This section locates, by AM05 calculations in SIESTA 5.4.2, the biaxial strain in the (100) plane for which the minimum direct gap of W3MoO12 (P4) equals 0.61 eV within 0.01 eV. Structural relaxation had been carried out with PBEsol before the present calculations. Calculations are available only at -3.6, -2.4, -1.2 and 0 %.

We begin at 0 %, which gives 0.58 eV. Because the first run, at the end of the range, produced a value below the target, the search continued on the only side left. The run at -2.4 % gave 0.65 eV. A straight line through the two most recent points meets the target near -1.0 %. The run at -1.2 %, the nearest possible setting, yields 0.61 eV. This value falls within the tolerance, and no further runs are needed.